Here we search 13 crystals of three elements for a mean nearest-neighbour distance of 2.4418 Å within 0.0200 Å. We run PBE+D3(BJ) calculations in GPAW, one candidate after the other. Here are the candidates together with their known mean atomic mass.

| candidate | structure | mean atomic mass (u) |
|---|---|---|
| AlB5N6 | P-6m2 | 14 |
| ZnCd3Se4 | P-43m | 90 |
| Sc2SeS2 | P-3m1 | 47 |
| Bi2I5Br | Cm | 142 |
| SbSBr | Pnma | 78 |
| ZnCd3S4 | P-43m | 66 |
| In3AsP2 | I-4m2 | 80 |
| ZnSn5O6 | Pmm2 | 63 |
| PtSnSe4 | P2/m | 105 |
| ScCuCl4 | P2/m | 42 |
| TiSn2Se6 | C2/m | 84 |
| SnSeS | Pmn2_1 | 77 |
| CaClF | P3m1 | 32 |

We can use what is known about crystals of three elements. In earlier results, those with a higher mean atomic mass mostly had a larger mean nearest-neighbour distance, and we choose the next candidate accordingly. For AlB5N6, our first candidate, the calculation gives 1.5280 Å. That is too low, so we turn to a crystal with a higher mean atomic mass: PtSnSe4, with 105 u. It gives 2.5667 Å. From the last two results, a straight line suggests a mean atomic mass of roughly 94 u. Among the candidates still open, ZnCd3Se4 is closest with 90 u. It gives 2.5320 Å. The linear estimate gives a mean atomic mass of about 51 u. The nearest candidate left is Sc2SeS2, whose mean atomic mass is 47 u, and its result is 2.4498 Å. This result agrees with 2.4418 Å within the tolerance, and the search ends with this crystal after four runs.